Target: a mean nearest-neighbour distance of 2.524 Å for Ge5Sn (C2/m), within 0.001 Å. Variable: biaxial strain in the (001) plane. Method: PBE in VASP. The settings at which a run can be performed are -1, -0.5, 0, +0.5 and +1 %, and no intermediate values are available.

A first calculation at 0 % gives 2.521 Å. So far the result is too low. It is known that stretching a crystal usually moves its atoms apart. The next setting is therefore +0.5 %, and it yields 2.524 Å. The result matches 2.524 Å within the tolerance. The search ends here.